The question was which of 12 crystals of space group Cm has an estimated Vickers hardness of 10.03 GPa, within 0.20 GPa. We calculated the estimated Vickers hardness for one candidate at a time with SevenNet-l3i5 in SevenNet.

The bulk modulus of each candidate was already known from earlier calculations and is listed below.

```
candidate       bulk modulus (GPa)
Si7Ge3                       83.91
Ga4In2As3P3                  59.68
AlGaIn4As5P                  54.53
Al3GaIn2Sb3As3               50.64
Al3GaInAs5                   60.11
Al4InSb5                     43.47
Ga6PN5                      136.94
Si2GeSn5                     48.36
AlIn4Sb5                     38.42
AlGa4SbAsP3                  65.05
AlGa3In2Sb6                  33.18
SiGe3Sn2                     57.82
```

Earlier results had shown that, for crystals of space group Cm, the bulk modulus and estimated Vickers hardness mostly rise together, a higher bulk modulus going with a higher estimated Vickers hardness. This informed the choice.

A first calculation for AlGa4SbAsP3 gave 5.20 GPa.

Too low. The next candidate, Ga6PN5, had a higher bulk modulus of 136.94 GPa and came out at 10.12 GPa.

That matched the target of 10.03 GPa, and no further crystals were checked.